To find the share of P replaced by As for which the density of Mg2GeSnP4 (I-4) equals 4.1 g/cm³ within 0.1 g/cm³, we run a series of PBEsol calculations in the unnamed plane-wave code. Runs can be carried out at 0, 25, 50, 75 and 100 % but not in between or beyond these settings.

The search begins at 25 %, with a result of 3.5 g/cm³. This is too low, and a single run does not show which way to go, so a second run follows at 75 %. It gives 4.1 g/cm³. Since this lies within the tolerance, no further runs are needed.